### Solving for biaxial strain in the (11-20) plane at a prescribed band gap of WO3 (P6/mmm)

We seek the biaxial strain in the (11-20) plane that brings the band gap of WO3 (P6/mmm) to 1.813 eV, within 0.005 eV, using HSE06 calculations in the unnamed code. Given: calculations can be carried out at -2.4, -1.2, 0, +1.2 and +2.4 % and at no intermediate or further setting.

First result, at 0 %, is 1.776 eV.
Since the value is too low and one run cannot show the direction, the next run is at +1.2 %. It gives 1.708 eV.
The last two runs, joined by a straight line, put the target near -0.7 %. Run at -1.2 %, the closest available: 1.801 eV.
Right direction, too short. Next run at -2.4 %: 1.814 eV.
The target is 1.813 eV, and this result is within the tolerance. Total: four runs.